# Crystals of space group P3m1 that contain oxygen: search by effective hole mass

We search 12 crystals of space group P3m1 that contain oxygen for one with an effective hole mass of 0.966 mₑ, within 0.090 mₑ, and calculate each candidate in turn with r2SCAN in GPAW 26.7.0. The following table gives the band gap of the candidates, taken from earlier calculations.

| candidate | band gap (eV) |
|---|---|
| TiSi2GeO8 | 4.91 |
| ZrHfTiO6 | 2.29 |
| LuScO3 | 4.07 |
| Mg4SiGeO8 | 4.82 |
| HfSi3O8 | 5.08 |
| TiSiSn2O8 | 3.78 |
| Si3SnO8 | 3.96 |
| YAlO3 | 3.52 |
| ZrHfTiPb3O9 | 3.16 |
| CaZn5O6 | 1.23 |
| TiSi3O8 | 4.75 |
| MgZn3O4 | 1.68 |

For crystals of space group P3m1 that contain oxygen, earlier results link a larger band gap to a larger effective hole mass in most cases, and we pick candidates accordingly. Our first calculation, for TiSi2GeO8, yields 1.872 mₑ. The result is too high. Next comes TiSiSn2O8, whose band gap is smaller at 3.78 eV, and it yields 3.087 mₑ. Contrary to the rule of thumb, the value for TiSiSn2O8 lies further off, so the band gap is not the whole story. Since the value is too high, we try CaZn5O6, which has a smaller band gap (1.23 eV). It gives 0.960 mₑ. The search therefore ends with this crystal as the one we are looking for.